This search runs through 10 crystals that contain nitrogen one by one. It stops at a band gap of 3.463 eV, within 0.100 eV. All calculations use vdW-DF-C09 in SIESTA. The geometries are rVV10-relaxed.

Below, each candidate appears with its known mean atomic mass.

```
candidate       mean atomic mass (u)
B2SbN (P-3m1)                   39.3
Al2BN3 (Amm2)                   17.8
AlB5N6 (P-62m)                  13.8
BN (P6_3/mmc)                   12.4
B2PN (P-3m1)                    16.7
BN (P-6m2)                      12.4
AlN (P-6m2)                     20.5
Al5BN6 (P-62m)                  19.1
B2AsN (C2/m)                    27.6
B2AsN (P-3m1)                   27.6
```

For crystals that contain nitrogen, mean atomic mass and band gap tend to move in opposite directions. Earlier results show a higher mean atomic mass mostly paired with a smaller band gap. This steers the choice.

The opening candidate, Al2BN3, yields 2.507 eV. This undershoots. The search turns to BN (P6_3/mmc), whose mean atomic mass is lower at 12.4 u. The result is 3.509 eV. This crystal meets the target of 3.463 eV. The search stops.